Question: at which strain along [100] under uniaxial stress does the volume per atom of SrZn2Ge2 (I4/mmm) reach 20.26 Å³, within 0.02 Å³? Calculations with r2SCAN in the unnamed plane-wave code answer it. Only the settings -2, -1, 0, +1 and +2 % are available for runs.

At +2 % the first run gives 20.46 Å³. The result so far is too high. As stretching a crystal usually gives it more volume, the search moves to +1 %, which yields 20.36 Å³.

Drawing a straight line through the last two results puts the target near 0.0 %. The run at 0 %, the nearest setting, gives 20.26 Å³. The target 20.26 Å³ is met within the tolerance, and the search ends.

The table lists every run, in order of execution.

```
strain (%)	volume per atom (Å³)
2	20.46
1	20.36
0	20.26
```